The task is to find the pressure at which the minimum direct gap of Si3N4 (I-43d) reaches 5.081 eV, within 0.010 eV. We answer this with r2SCAN calculations in Quantum ESPRESSO 7.5. Before running these calculations, we relaxed all structures with PBE. Runs can only be done at the following settings: 0, 5, 10, 15 and 20 GPa.

Starting at 0 GPa, we obtain 4.829 eV. The first run used the setting at one end of the range, and its result was too low. That leaves only the settings on one side, so the next run uses 5 GPa, which gives 4.909 eV.

A straight line through the last two runs reaches the target at about 15.8 GPa. The nearest setting available is 15 GPa, which gives 5.041 eV. A linear estimate from the last two runs points to about 18.0 GPa. We take 20 GPa, the closest available setting, and get 5.085 eV. This value is close enough to the target, and we stop after four runs.